**Search for a target density in a set of crystals that contain gold**

Among 12 crystals that contain gold, a crystal with a density of 10.9 g/cm³, within 0.2 g/cm³, is sought. The candidates are calculated individually with r2SCAN in the unnamed code.

The table below gives the known mean atomic mass for every candidate.

```
candidate	mean atomic mass (u)
Na2AuPdPb2 (F222)	127.30
InAg2Au (P4/mmm)	131.88
AuPt7 (Fm-3m)	195.32
Ag3Au2Pt (C2)	152.10
CdAu (NiAs type)	154.69
In2Au2Pd (P-3m1)	146.00
Ni5AuSn6 (R-3)	100.22
LaAuPb (P6_3mc)	181.03
Ga3Au (Pm-3n)	101.53
Ni3Au3Sn2 (R-3m)	125.55
AuPd2SnSb (P3m1)	130.06
GaInAu2S4 (I-4)	88.34
```

In earlier results for crystals that contain gold, the mean atomic mass and the density mostly rise together, so that a higher mean atomic mass tends to accompany a higher density. This informs the choice of candidate. The search starts with CdAu, and the result is 11.6 g/cm³. The last value being too high, In2Au2Pd follows, with a lower mean atomic mass of 146.00 u. It returns 11.8 g/cm³. For In2Au2Pd, the result departs from the target despite the trend, which indicates that factors other than mean atomic mass play a part. The search goes on. Being too high, the last result points to a lower mean atomic mass. AuPd2SnSb, with 130.06 u, is calculated next and gives 10.9 g/cm³. Since the value is sufficiently close to the target of 10.9 g/cm³, this is the crystal that was being looked for. The search required three runs.